The following runs, performed with rev-vdW-DF2 in Quantum ESPRESSO, seek the pressure that brings the band gap of InSe (R3m) to 0.24 eV, with a tolerance of 0.02 eV. Calculations are available only at the following settings: 0, 2, 4 and 6 GPa.

The initial setting is 0 GPa, and the corresponding result is 0.16 eV.
At the extreme setting used first, the value was too low. This leaves only the settings on one side to be tried. The run at 4 GPa gives 0.37 eV.
Linear estimation from the two latest results suggests a setting of about 1.5 GPa. The nearest one available, 2 GPa, returns 0.24 eV.
This is close enough to the target of 0.24 eV to satisfy the tolerance. The search therefore ends, having required three runs.

A complete list of the runs, arranged in the order in which they were made, is given in the table below.

| pressure (GPa) | band gap (eV) |
|---|---|
| 0 | 0.16 |
| 4 | 0.37 |
| 2 | 0.24 |